## Selecting from crystals that contain selenium a crystal of given density

This section follows a search among 16 crystals that contain selenium for a density of 6.2 g/cm³, within 0.2 g/cm³, in which the candidates are calculated one at a time with optB88-vdW in VASP.

Each candidate's mean atomic mass is known beforehand, as the following table shows.

<table>
<tr><th>candidate</th><th>structure</th><th>mean atomic mass (u)</th></tr>
<tr><td>Se2C</td><td>Cmce</td><td>56.7</td></tr>
<tr><td>Ge5SnTeSe5</td><td>P3m1</td><td>83.7</td></tr>
<tr><td>GeSeS</td><td>P3m1</td><td>61.2</td></tr>
<tr><td>Li2Se</td><td>antifluorite</td><td>31.0</td></tr>
<tr><td>ZrSe2</td><td>CdI2 type</td><td>83.1</td></tr>
<tr><td>Sn2SeS</td><td>P4/mmm</td><td>87.1</td></tr>
<tr><td>Se2C</td><td>Pbcn</td><td>56.7</td></tr>
<tr><td>Pb2SeS</td><td>P4/mmm</td><td>131.4</td></tr>
<tr><td>ZnBiAsSe</td><td>R3m</td><td>107.1</td></tr>
<tr><td>MoSnSeS3</td><td>P3m1</td><td>65.0</td></tr>
<tr><td>Sb2Se3</td><td>R-3m</td><td>96.1</td></tr>
<tr><td>WSeS</td><td>P6_3mc</td><td>98.3</td></tr>
<tr><td>Sn2TeSe</td><td>R-3m</td><td>111.0</td></tr>
<tr><td>AlSiSe</td><td>R-3m</td><td>44.7</td></tr>
<tr><td>Cd2SeS</td><td>R-3m</td><td>84.0</td></tr>
<tr><td>LiGaSe2</td><td>P-4m2</td><td>58.7</td></tr>
</table>

In earlier results for crystals that contain selenium, the mean atomic mass and the density have mostly risen together, so that a higher mean atomic mass points to a higher density. This serves as a guide for the search.

For the first candidate, GeSeS, the density is found to be 4.6 g/cm³. This is too low, so a crystal with a higher mean atomic mass comes next: Cd2SeS, whose mean atomic mass is 84.0 u. It gives 6.3 g/cm³. The value lies within the tolerance, so this is the crystal the search was meant to find.